## Screening crystals of space group R-3 by their maximum zone-centre phonon frequency without LO shift

Which of these 8 crystals of space group R-3 has a maximum zone-centre phonon frequency without LO shift of 650.18 cm⁻¹, within 30.00 cm⁻¹? The maximum zone-centre phonon frequency without LO shift is calculated for one candidate at a time with PBE in VASP. Here is the volume per atom of each candidate, from earlier calculations.

| candidate | volume per atom (Å³) |
|---|---|
| La2TiSnO6 | 14.846 |
| La2SnPbO6 | 16.571 |
| TaSn2BiO6 | 15.265 |
| HfMoH2O6 | 9.169 |
| CsSbF6 | 20.056 |
| SiSn3O8 | 10.440 |
| HfTeH2O6 | 9.306 |
| MgTiO3 | 10.511 |

Earlier results for crystals of space group R-3 show that those with a larger volume per atom mostly have a lower maximum zone-centre phonon frequency without LO shift. We use this to choose the next candidate. The search opens with HfMoH2O6, whose maximum zone-centre phonon frequency without LO shift is 1268.67 cm⁻¹. The result is too high. We move to TaSn2BiO6, whose volume per atom is larger at 15.265 Å³, and get 721.17 cm⁻¹. Drawing a straight line through the last two results, the target should lie near a volume per atom of 16.055 Å³. The closest remaining candidate is La2SnPbO6 (16.571 Å³), which gave 565.31 cm⁻¹. The window for the volume per atom is 15.265 Å³ to 16.571 Å³, based on the results so far and the rule guiding the search. Checked against the untried candidates, it comes up empty. The nearest value we found was 721.17 cm⁻¹, for TaSn2BiO6. The search ends without a match.